I wanted one of 15 crystals of space group P-4m2 with a mean nearest-neighbour distance of 2.4599 Å, within 0.0300 Å. The candidates were calculated one by one with PET-OMat-S+D3(BJ) in UPET. For each candidate, the mean atomic mass is already available:

```
candidate	mean atomic mass (u)
GaAlAs2	61.64
InCuTe2	108.39
ZrHfSe4	97.60
ZrHf3O8	62.89
Cd2TeS	96.12
GaInSb2	107.02
AlInAs2	72.91
ZrHfS4	66.33
ZrHfO4	55.62
YGaN2	46.66
AlGaIn2As4	78.25
Al2AsP	39.96
HgZnTe2	130.29
Zn3CdSe4	78.05
ScNbO4	33.64
```

Looking at earlier results for crystals of space group P-4m2, those with a higher mean atomic mass tend to have a larger mean nearest-neighbour distance. I used that to pick candidates.

Starting with YGaN2, the calculated mean nearest-neighbour distance is 2.0734 Å. Since the result is below the target, I picked a crystal with a higher mean atomic mass, Cd2TeS with 96.12 u, and got 2.6330 Å. A straight-line fit to the last two points suggests a mean atomic mass of about 80.82 u. That makes AlGaIn2As4 (78.25 u) the best remaining pick, and it comes out at 2.5177 Å. Drawing a straight line through the previous two points, the target should be near a mean atomic mass of 69.29 u. The nearest remaining candidate is ZrHfS4, at 66.33 u, which gives 2.5074 Å. That's above the target. Next is GaAlAs2, whose mean atomic mass is lower at 61.64 u, and it gives 2.4553 Å. GaAlAs2 comes out at 2.4553 Å, which is close enough to 2.4599 Å. The search took five runs.